Here the candidates are 10 crystals of space group R3, and the target is a minimum optical phonon frequency of 87 cm⁻¹ within 4 cm⁻¹. We compute it with SevenNet-l3i5+D3(BJ) in SevenNet 0.13.0 for one crystal at a time.

For each candidate we already have the mean atomic mass, which is shown here.

| candidate | mean atomic mass (u) |
|---|---|
| Y3AlO6 | 38.97 |
| HfTiZn2O6 | 45.31 |
| AlGaIn2S6 | 51.87 |
| Cd2GeSnO6 | 51.22 |
| ScAl3O6 | 22.19 |
| MgZn5O6 | 37.27 |
| TiZn2SnO6 | 39.33 |
| La5ScO9 | 58.90 |
| Na2NbBiO6 | 44.39 |
| KLiNbSbO6 | 35.67 |

Previous results for crystals of space group R3 indicate that the minimum optical phonon frequency is mostly lower when the mean atomic mass is higher. That helps us choose among the candidates.

The first candidate is AlGaIn2S6, and its minimum optical phonon frequency comes out as 59 cm⁻¹. With the value too low, the next choice is HfTiZn2O6, which has a lower mean atomic mass of 45.31 u and gives 92 cm⁻¹. The value exceeds the target. Next is Cd2GeSnO6, with a higher mean atomic mass, namely 51.22 u. The calculation gives 69 cm⁻¹. The search ends here without a match. From the results so far and the rule we used to guide the search, the crystal we want should have a mean atomic mass between 45.31 u and 51.22 u, but none of the untried candidates falls in that range. The closest result was that of HfTiZn2O6, at 92 cm⁻¹.